The aim is to find the biaxial strain in the (001) plane at which Mn3FeNi4 (P4/mmm) has an in-plane stress of -0.5 GPa, to within 0.1 GPa. Calculations were performed with PBEsol using VASP. The search is restricted to the computed settings, namely -2, -1, +1 and +2 %.

At +2 %, the initial calculation yields 1.2 GPa.

As more stretching needs more tensile stress, and the value obtained so far was too high, the search continued with -1 %. The result was -0.5 GPa. This is within the tolerance, and the search ends here.